Crystals of space group Pmmm that contain oxygen: identification of a crystal with a target volume per atom

This section searches 11 crystals of space group Pmmm that contain oxygen for a volume per atom of 11.624 Å³, within 0.100 Å³. Calculations are done individually with MACE 0.3.16, using MACE-MPA-0.

Known values of the mean atomic mass for all candidates are given in the following table.

| candidate | mean atomic mass (u) |
|---|---|
| Ge3SnO8 | 38.72 |
| GeSnO4 | 42.56 |
| Zr3GeO8 | 39.52 |
| Sr2MnInO5F | 44.40 |
| Ba2ScCu3O7 | 47.87 |
| InSnBrO3 | 60.24 |
| MgZnSn2O4 | 48.89 |
| ZrHfTiGeO8 | 43.18 |
| Sr2MnAlO5F | 35.62 |
| SnSiO4 | 35.13 |
| ZnCdO2 | 52.45 |

In earlier results for crystals of space group Pmmm that contain oxygen, mean atomic mass and volume per atom mostly increase together. Candidates are chosen accordingly. Starting with SnSiO4, the result is 10.434 Å³. Too low. Moving to a higher mean atomic mass, the next run is Zr3GeO8 (mean atomic mass 39.52 u), with a result of 10.931 Å³. A straight line through the last two results puts the target at a mean atomic mass of about 45.64 u. Of the remaining candidates, Sr2MnInO5F comes nearest (44.40 u), and it gives 13.533 Å³. A linear estimate from the last two results gives a mean atomic mass of roughly 40.82 u. The closest remaining candidate is GeSnO4 (42.56 u), with a result of 11.237 Å³. From a straight line through the two most recent results, the target lies at a mean atomic mass of about 42.87 u. The next run is therefore ZrHfTiGeO8 (mean atomic mass 43.18 u), giving 11.613 Å³. This is the required crystal. The search is complete after five runs.